We want to find the pressure at which Ga2B2AsN3 (Pmm2) has a lattice parameter c of 5.3429 Å, give or take 0.0010 Å. To do so, we run calculations with r2SCAN+rVV10 in the unnamed code. The calculations can only be carried out at a fixed set of settings, namely 0, 1, 2, 3 and 4 GPa.

The search opens at 2 GPa, with a result of 5.3536 Å. The value so far is too high. Since pressure usually shortens the lattice parameters, the next setting to try is 3 GPa, on the side this points to. It gives 5.3481 Å.

Drawing a straight line through the two most recent results points to about 3.9 GPa. We take the closest setting, 4 GPa, and get 5.3425 Å. The target of 5.3429 Å has now been reached closely enough, and the search finishes after three runs.